Control of volume per atom in Ba4NbInO8 (C2/m) by pressure

For Ba4NbInO8 (C2/m), the pressure is sought at which the volume per atom equals 15.9 Å³ to within 0.1 Å³. Each run uses r2SCAN in VASP 6.6.1. The available settings are limited to 0, 3, 6 and 12 GPa.

At 3 GPa, the first run yields 16.2 Å³. Given that pressure lowers the volume per atom and that the present value is too high, the next run uses 6 GPa. Its result is 15.8 Å³.

With 15.8 Å³ at 6 GPa, the target of 15.9 Å³ is met after two runs. Interpolating between the runs gives about 5.25 GPa for exactly 15.9 Å³.